**AlGa3B2N6 (Amm2): the pressure needed for a wanted lattice parameter b**

Question: what pressure gives AlGa3B2N6 (Amm2) a lattice parameter b of 2.908 Å, within 0.001 Å? The runs below use vdW-DF-cx as implemented in SIESTA. Available settings: 0, 0.5, 1 and 2 GPa. Calculations at other settings are not possible.

Starting at 0 GPa, I get 2.911 Å. The value so far is too high. Since pressure usually shortens the lattice parameters, I moved to 1 GPa, which gives 2.905 Å.

The linear estimate from the last two runs is about 0.50 GPa. I run the closest setting, 0.5 GPa, and get 2.908 Å. It matches the target of 2.908 Å within the tolerance. Search complete.